Reaching a wanted formation energy in Sc4Al3InN8 (P2/m): a scan of the share of Al replaced by Ga

At which share of Al replaced by Ga does the formation energy of Sc4Al3InN8 (P2/m) come to -1.465 eV/atom, within 0.020 eV/atom? This is answered with calculations using r2SCAN in the unnamed code. The choice is limited to 0, 33.3, 66.7 and 100 %, because runs were possible only at these settings.

Starting at 33.3 % gives a value of -1.337 eV/atom. This lies above the target. To find out which way to go, a second run is made at 100 %, and it gives -1.075 eV/atom. A linear estimate from the last two runs puts the target at about 1 %, so the next run is at 0 %, the nearest setting available. It gives -1.469 eV/atom. The result lies close enough to -1.465 eV/atom to count as a match, and the search stopped here.